ZrHfO4 (Pc), density. Want 8.434 g/cm³, within 0.010 g/cm³. Will scan biaxial strain in the (001) plane. r2SCAN calculations in VASP. Settings are limited to -2.4, -1.6, -0.8 and 0 %. Other values cannot be run.

First run at 0 %: 8.254 g/cm³.

Value too low at this point. Stretching a crystal usually lowers its density, so we try -1.6 % next. The run gives 8.434 g/cm³.

The result is within the tolerance. The search is finished after two runs.